# Screening crystals of space group P-3m1 by density of states near the Fermi level

Among 8 crystals of space group P-3m1, we look for one with a density of states near the Fermi level of 0.46 states/eV per atom, to within 0.03 states/eV per atom. Candidates are calculated one after another with PBE in Elk. The crystal structures had been relaxed with r2SCAN beforehand.

The following table lists the mean atomic mass of the candidates, which is known beforehand.

| candidate | mean atomic mass (u) |
|---|---|
| Ti4Ta2CN | 72.42 |
| Hf2MoN3 | 82.49 |
| Ti4V2CN | 39.92 |
| CaZn2Sb2 | 82.87 |
| Hf2Ti4CN | 71.81 |
| NbMoN2 | 54.22 |
| WMo3N4 | 65.96 |
| Ti4Nb2CN | 50.41 |

Within crystals of space group P-3m1, earlier results show that candidates with a higher mean atomic mass mostly have a lower density of states near the Fermi level. The next candidate is chosen accordingly. We start with Ti4Nb2CN. The result is 1.00 states/eV per atom. To lower the result, Ti4Ta2CN is taken next, with a higher mean atomic mass of 72.42 u. It gives 1.01 states/eV per atom. Ti4Ta2CN breaks the rule of thumb: its result is further from the target. Other factors than the mean atomic mass matter here. The search continues. To lower the result, CaZn2Sb2 is taken next, with a higher mean atomic mass of 82.87 u. It gives 0.04 states/eV per atom. A straight line through the last two results puts the target at a mean atomic mass of about 78.35 u. Of the remaining candidates, Hf2MoN3 comes nearest (82.49 u). It gives 0.46 states/eV per atom. The tolerance is met, and the search ends with this crystal.